## Search among crystals that contain lutetium for a target elastic constant C13

Which of 11 crystals that contain lutetium has an elastic constant C13 of 80.9 GPa, within 2.0 GPa? Elastic constant C13 is calculated for one candidate at a time with MACE-MPA-0 in MACE.

Earlier calculations give the following volume per atom for each candidate.

```
candidate,structure,volume per atom (Å³)
Lu2ScGaS6,P-6m2,22.8
LaLu2YO6,P-3m1,15.5
LaLuBiAs,R3m,29.6
LuAl3,P6_3/mmc,18.7
LuAuO2,P6_3/mmc,15.8
Lu2ScAlO6,R3,11.9
LuMg2,P6_3/mmc,25.4
LuSiO,R-3m,16.1
LuNbO4,I4_1/amd,14.4
Lu2YAlO6,R32,13.6
Lu2SeO2,P-3m1,16.2
```

In earlier results for crystals that contain lutetium, volume per atom and elastic constant C13 mostly move in opposite directions: a larger volume per atom means a lower elastic constant C13. This informs which candidate is tried.

1. LuMg2 is calculated first. Result: 27.7 GPa.
2. This is too low, so a crystal with a smaller volume per atom is next: Lu2ScAlO6, with 11.9 Å³. It gives 106.0 GPa.
3. A straight line through the last two results puts the target at a volume per atom of about 16.2 Å³. Of the candidates left, Lu2SeO2 comes nearest, at 16.2 Å³, and it gives 66.3 GPa.
4. Fitting a straight line to the last two points gives a volume per atom of about 14.6 Å³. LuNbO4, at 14.4 Å³, is the nearest match left. It yields 81.1 GPa.

This is the crystal being searched for, and the search ends.